Screening bismuth-doped crystals by change in volume per atom

Which of 10 bismuth-doped crystals attains a change in volume per atom of 3.01 %, within a tolerance of 0.10 %? Candidates are calculated in turn, at the MACE-MPA-0 level in MACE.

For each candidate the distance to the site's neighbours has been computed before, and the results are set out here.

```
candidate    crystal structure                      defect  mean distance to neighbours (Å)
CuSn2Sb3                    Cc  Bi-doped, cell of 36 atoms                            3.027
Si3Ge2                    R-3m  Bi-doped, cell of 30 atoms                            2.676
Zr4Ta3VC4N4               P3m1  Bi-doped, cell of 32 atoms                            2.466
Si3Ge3N8                    Pm  Bi-doped, cell of 28 atoms                            2.123
Nb4Co4Sn3Pb              P-43m  Bi-doped, cell of 24 atoms                            2.591
Ru4Si3Ge                    R3  Bi-doped, cell of 32 atoms                            2.866
MoN                   P6_3/mmc  Bi-doped, cell of 32 atoms                            2.397
HfSiO4                I4_1/amd  Bi-doped, cell of 36 atoms                            2.325
FeSe                 NiAs type  Bi-doped, cell of 32 atoms                            2.901
AuPdSn8                   C222  Bi-doped, cell of 30 atoms                            3.081
```

Which candidate to try is decided with reference to bismuth-doped crystals, for which earlier work shows that a larger distance to the site's neighbours is mostly accompanied by a smaller change in volume per atom.

First in line is Bi-doped MoN, with a calculated change in volume per atom of 3.35 %. The next candidate, Bi-doped Zr4Ta3VC4N4, has a larger distance to the site's neighbours, namely 2.466 Å, since the last result was too high. Its value is 2.94 %. This is the crystal that was sought, and the search ends after two runs.